Reaching a target lattice parameter a in AlNi (CsCl type) through the pressure

The question is at which pressure the lattice parameter a of AlNi (CsCl type) reaches 2.8513 Å, within 0.0010 Å. I answered it with MEAM calculations in LAMMPS. Calculations can only be done at 0, 1.5, 3 and 4.5 GPa.

Starting at 0 GPa, the result is 2.8770 Å. So far the value is too high. The next setting follows from the fact that pressure usually shortens the lattice parameters, which points to 1.5 GPa. Its result is 2.8681 Å. From the last two runs, a linear estimate lands at about 4.3 GPa. At 4.5 GPa, the closest setting available, the result is 2.8515 Å. This is close enough to 2.8513 Å, and the search ends after three runs.